# Finding a target density of states near the Fermi level for Zr2N (rutile) by varying the thickness of a film with (100) faces

Using LDA in SIESTA 5.4.2, we calculate the density of states near the Fermi level of Zr2N (rutile) at several settings of the thickness of a film with (100) faces, looking for the one that gives 0.817 states/eV per atom within 0.020 states/eV per atom. Before these calculations, the crystal structures had been relaxed with a different method, PBEsol. Runs are available at 5.4, 8.1, 10.7 and 13.4 Å and at no other settings.

We start at 8.1 Å and get 1.040 states/eV per atom.

We are above the target, so we need a second point to see the trend. At 5.4 Å we get 1.307 states/eV per atom.

We moved away from the target, so the next run is on the other side, at 10.7 Å. The result is 0.907 states/eV per atom.

We are closer but not there yet. A run further on, at 13.4 Å, gives 0.807 states/eV per atom.

We are now close enough to the target of 0.817 states/eV per atom, and the search is complete after four runs.

The table below lists every run described above, in the order in which it was made.

```
thickness (Å)  DOS within 0.2 eV of the Fermi level (states/eV per atom)
8.1                                                                1.040
5.4                                                                1.307
10.7                                                               0.907
13.4                                                               0.807
```